**How I found the pressure for a chosen density in Mg3Zn2O5 (I4/mmm)**

At what pressure does Mg3Zn2O5 (I4/mmm) reach a density of 4.96 g/cm³, within 0.03 g/cm³? I worked it out with PET-OMat-S calculations in UPET. Runs are only possible at 0, 5, 10 and 20 GPa, so I'll stick to those.

First I tried 0 GPa. That gives 4.77 g/cm³.

So far the value is too low. We know that pressure raises the density, so the next setting I tried was 10 GPa. It gave 5.04 g/cm³.

From a linear estimate on the last two runs, the target should be at about 7.0 GPa. I went with 5 GPa, the nearest option, and it gives 4.91 g/cm³.

The target of 4.96 g/cm³ lies between the results for 5 GPa and 10 GPa, which are neighbouring settings, but neither result is within the tolerance. The closer one is 5 GPa, with 4.91 g/cm³. A straight line between the two results reaches the target at about 6.9 GPa.